**Ni3PtSi4 (Pm): adjusting biaxial strain in the (001) plane to reach a set volume per atom**

Task: find the biaxial strain in the (001) plane at which the volume per atom of Ni3PtSi4 (Pm) reaches 12.97 Å³, within 0.01 Å³. Calculations with SevenNet-l3i5 in SevenNet 0.13.0 answer this. At -0.75, 0, +0.75 and +1.5 % a run is possible, and at no other setting.

Run one: 0 %, giving 12.93 Å³. Because stretching a crystal usually gives it more volume, a value that is too low calls for a move toward +0.75 %. There the result is 12.99 Å³. With 0 % and +0.75 % adjacent and the target of 12.97 Å³ between their results, the search can go no further. Each misses the tolerance. The closer one is +0.75 %, giving 12.99 Å³. A line through both results meets the target at about +0.50 %.